Using r2SCAN+D4 in the unnamed plane-wave code, we calculate the density of 14 crystals of two elements one at a time until we find one that reaches 5.5 g/cm³ within 0.1 g/cm³. To steer the search we use the mean atomic mass, which is already known for every candidate, as shown in the table below.

```
candidate    structure  mean atomic mass (u)
MgF2          P4_2/mnm                 20.77
CsCl         rock salt                 84.18
MgSe               R3m                 51.64
CdCl2             R-3m                 61.10
InAs       zinc blende                 94.87
CdSe       zinc blende                 95.69
LaSb         rock salt                130.34
CaF2          fluorite                 26.02
MgSe         NiAs type                 51.64
AuSb2         fluorite                146.83
ZnTe               R3m                 96.49
LaH2          fluorite                 46.98
AlSe              C2/m                 52.98
MgO          rock salt                 20.15
```

For crystals of two elements, earlier results suggest that the mean atomic mass and the density tend to rise together: a higher mean atomic mass mostly comes with a higher density. This helps us choose among the candidates. The first candidate is MgSe (NiAs type), and the calculation gives a density of 4.2 g/cm³. As the last result is too low, we pick CsCl, whose mean atomic mass of 84.18 u is higher, and find 3.3 g/cm³. Contrary to the rule of thumb, CsCl took us further from the target, which shows that the mean atomic mass does not decide everything. The search goes on. Since the value is too low, the search turns to a higher mean atomic mass, choosing AuSb2 (146.83 u). It gives 9.3 g/cm³. By a linear estimate from the last two results, the target should lie at a mean atomic mass of about 107.15 u. The candidate left that comes nearest is ZnTe, with 96.49 u, and its result is 5.7 g/cm³. The straight line through the two most recent results reaches the target at a mean atomic mass of about 93.69 u. Choosing the nearest remaining crystal, InAs with 94.87 u, we find 5.6 g/cm³. Since this is within the tolerance of the target, this crystal is the one we were looking for.